## Screening crystals of space group P-6m2 that contain nitrogen for elastic constant C13

This section identifies which of 8 crystals of space group P-6m2 that contain nitrogen has an elastic constant C13 of 184 GPa, within 4 GPa. The elastic constant C13 is calculated for one candidate at a time with PBE in CP2K 2026.2. The mean nearest-neighbour distance of every candidate is known from earlier calculations and is given in the following table.

| candidate | mean nearest-neighbour distance (Å) |
|---|---|
| TaNbN2 | 2.226 |
| Ti2BrN | 2.331 |
| ZrHfN2 | 2.278 |
| NbMoN2 | 2.203 |
| HfNbN2 | 2.237 |
| WN2 | 1.651 |
| W2MoN3 | 2.164 |
| ZnSiN2 | 1.935 |

Earlier results for crystals of space group P-6m2 that contain nitrogen show that those with a larger mean nearest-neighbour distance mostly have a lower elastic constant C13. This trend guides the choice of candidates. The first candidate is Ti2BrN, with an elastic constant C13 of 45 GPa. The value lies below the target. The search therefore moves to WN2, with a smaller mean nearest-neighbour distance of 1.651 Å, and obtains 186 GPa. The result matches the target of 184 GPa within the tolerance, so this is the crystal that was looked for.